The aim is to find, among 10 crystals of four elements, a crystal whose elastic constant C13 is 15 GPa to within 3 GPa. Candidates are calculated one after another using PBEsol in VASP. Previous calculations give the following mean nearest-neighbour distances for the candidates.

| candidate | structure | mean nearest-neighbour distance (Å) |
|---|---|---|
| Rb2Ca2SbAs | P4mm | 3.20 |
| HfV2CN2 | I4/mmm | 2.05 |
| LaMg2TaO6 | R-3 | 2.04 |
| Al5CuRuW | P4/mmm | 2.62 |
| Ti2Co2NiSi4 | P3m1 | 2.34 |
| LuNbSi2O8 | I-4m2 | 1.71 |
| ScAlBi2O6 | R-3 | 2.03 |
| AlCd2AuTe4 | I-42m | 2.69 |
| Zn2CdSeS2 | I-4m2 | 2.39 |
| GaAgHg2Te4 | I-4 | 2.70 |

Previous calculations on crystals of four elements show that a lower elastic constant C13 is mostly found together with a larger mean nearest-neighbour distance. The next candidate is chosen with this in mind.

The search starts with AlCd2AuTe4, and the result is 42 GPa. The value lies above the target. Moving to a larger mean nearest-neighbour distance, the next choice is Rb2Ca2SbAs (mean nearest-neighbour distance: 3.20 Å), with the result 14 GPa. Since the value is sufficiently close to the target of 15 GPa, this is the crystal that was being looked for. The search required two runs.